Which of 10 crystals of two elements has a band gap of 0.8 eV, within 0.2 eV? I worked through them one at a time with r2SCAN calculations in the unnamed code.

For each candidate I already had the mean atomic mass, shown in this table.

| candidate | structure | mean atomic mass (u) |
|---|---|---|
| AlFe | P4/mmm | 41.4 |
| NiI2 | R-3m | 104.2 |
| ZnO | wurtzite | 40.7 |
| BiSb | zinc blende | 165.4 |
| Cd2S | P6/mmm | 85.6 |
| ZnF2 | anatase | 34.5 |
| Te2S3 | R-3m | 70.3 |
| KCl | zinc blende | 37.3 |
| Sr3Y | Cu3Au type | 87.9 |
| SiO2 | P3_121 | 20.0 |

In earlier results for crystals of two elements, the ones with a higher mean atomic mass mostly had a smaller band gap, which is what I used here.

The first candidate is BiSb, and its band gap comes out as 0.0 eV. That is too low. The next candidate has a lower mean atomic mass. It is NiI2, at 104.2 u, and it gives 0.8 eV. So this is the crystal I was looking for.